The aim is to find, among 8 films that contain scandium, a crystal whose ionisation energy is within 0.10 eV of 7.38 eV. Each candidate is calculated in turn with PBE in SIESTA 5.4.2. The calculations use structures previously relaxed with LDA. Previously calculated band gaps of the candidates are given in the table below.

\begin{tabular}{lrrr}
\hline
candidate & crystal structure & film & band gap (eV) \\
\hline
ScInN2(110) & P4/mmm & 4.5 Å & 0.184 \\
Sc2InN3(11-20) & P3m1 & 6.9 Å & 1.406 \\
ScAlO3(11-20) & R3c & 7.5 Å & 3.817 \\
ScZnAlO4(11-20) & R3m & 8.0 Å & 3.362 \\
Cs2NaScF6(110) & Fm-3m & 6.1 Å & 6.323 \\
ScAlN2(11-20) & P-6m2 & 7.0 Å & 1.258 \\
ScInCdO4(11-20) & R3m & 5.1 Å & 1.505 \\
Sc2AlIn3N6(010) & C2/m & 14.3 Å & 0.657 \\
\hline
\end{tabular}

The choice uses the trend found earlier for films that contain scandium: a larger band gap mostly comes with a higher ionisation energy. ScZnAlO4(11-20) comes first and gives 5.66 eV. Since the result is too low, we turn to a larger band gap and take Cs2NaScF6(110) (6.323 eV). It gives 7.31 eV. This result is within tolerance of the target, so this is the crystal sought.